Using PBEsol in SIESTA 5.4.2, we calculate the effective hole mass of one candidate at a time, looking among 14 crystals that contain yttrium for one that gives 1.9 mₑ within 0.1 mₑ. The geometry of each crystal comes from an earlier relaxation with r2SCAN, a separate method. The following table collects the band gap of each candidate from earlier calculations.

| candidate | band gap (eV) |
|---|---|
| YScNb2O8 (P2) | 3.483 |
| YSc4InN6 (C2/m) | 0.701 |
| La2YAlO6 (C2/m) | 3.868 |
| Y2ScInN4 (Cm) | 0.844 |
| Lu2YSc3O9 (P3m1) | 3.326 |
| YSc4GaN6 (Cm) | 0.355 |
| YSc2Ga2N5 (R3m) | 0.374 |
| LaYAl2O6 (R3) | 3.926 |
| YTaO4 (P-4m2) | 2.264 |
| LuYAl2O6 (P2_1/c) | 2.760 |
| YInN2 (I4_1/amd) | 1.191 |
| YSc2InN4 (Cmmm) | 0.688 |
| Y2ScAlN4 (Cm) | 0.480 |
| YGaO3 (Pnma) | 3.894 |

Earlier results tell us something helpful about crystals that contain yttrium: those with a larger band gap mostly have a larger effective hole mass. We let this guide the search. Starting with Y2ScAlN4, we get an effective hole mass of 0.6 mₑ. Too low. The next candidate should have a larger band gap, so we take LaYAl2O6, at 3.926 eV, and get 1.9 mₑ. This crystal matches the target closely enough, and the search is complete.